The task is to find, among 9 crystals that contain magnesium, one whose elastic constant C13 is 31.0 GPa within 2.0 GPa. The elastic constant C13 comes from PBE calculations in the unnamed plane-wave code, run for one candidate at a time. For each candidate, the formation energy from earlier calculations is as follows.

| candidate | formation energy (eV/atom) |
|---|---|
| Mg6TeSe5 (P3m1) | -1.1846 |
| Mg2SnSe3 (P-3m1) | -0.9339 |
| MgZnCdTe3 (P3m1) | -0.5858 |
| Mg4SiSn3As8 (P3m1) | -0.2341 |
| MgGeN2 (R3m) | -0.3357 |
| Mg4Si3SnN8 (P3m1) | -0.6529 |
| Mg4TeSe3 (R3m) | -1.1437 |
| MgZnSiGeO6 (R3) | -2.1023 |
| LiMgC12 (P6/mmm) | 0.0123 |

The choice follows a trend seen in earlier results for crystals that contain magnesium: those with a higher formation energy mostly have a lower elastic constant C13.

Starting with Mg4TeSe3, the calculated elastic constant C13 is 26.9 GPa. Since the value falls short, a candidate with a lower formation energy comes next. That is Mg6TeSe5 (-1.1846 eV/atom), which gives 29.7 GPa. With this result inside the tolerance, the search is complete after two runs.